Find the biaxial strain in the (001) plane for which the density of ZrV2 (cubic Laves) is 6.428 g/cm³, to within 0.009 g/cm³. The density comes from MACE-MPA-0 calculations in MACE. The available settings are -2.4, -1.2, 0, +1.2 and +2.4 %. There are no runs at any other setting.

The first calculation, at -1.2 %, yields 6.490 g/cm³.
We know that stretching a crystal usually lowers its density. With the current value too high, that points to +1.2 %, and the run there gives 6.401 g/cm³.
Draw a straight line through the last two points: it hits the target near +0.5 %. We take 0 %, the closest setting, and get 6.445 g/cm³.
No available setting hits 6.428 g/cm³ within the tolerance. The two neighbours 0 % and +1.2 % bracket it, and of these 0 % is closer, at 6.445 g/cm³. Linear interpolation between them puts the target at about +0.5 %.